Bulk modulus as a selection criterion for crystals of space group Pmmn

The task is to find, among 11 crystals of space group Pmmn, one with a bulk modulus of 236.3 GPa to within 8.0 GPa. Candidates are calculated one by one with PET-MAD-S 1.6 in UPET. Earlier calculations give the volume per atom of every candidate, as set out in the following table.

| candidate | volume per atom (Å³) |
|---|---|
| YScN2 | 13.04 |
| WMoB8 | 8.43 |
| CuAg2Sn | 17.29 |
| Cu2AgSn | 15.69 |
| Zr2CN | 12.54 |
| ScInN2 | 11.93 |
| LiAgCl2 | 19.40 |
| K3AuSi4 | 29.10 |
| ScTiN2 | 10.36 |
| CaCdF4 | 13.22 |
| Au3Pb | 21.56 |

For crystals of space group Pmmn, earlier calculations indicate that the bulk modulus is mostly lower where the volume per atom is larger. The selection of candidates follows this trend.

K3AuSi4 is taken first. Its bulk modulus is 24.3 GPa.

The value lies below the target, so CaCdF4, whose volume per atom of 13.22 Å³ is smaller, is calculated next, giving 97.3 GPa.

With the result below the target, WMoB8 follows, having a volume per atom of 8.43 Å³, which is smaller. Its result is 292.9 GPa.

From the last two results, a linear estimate suggests a volume per atom of about 9.82 Å³. The remaining candidate nearest to this is ScTiN2 (10.36 Å³), giving 237.9 GPa.

The result falls within the tolerance of the target, so this is the crystal being sought.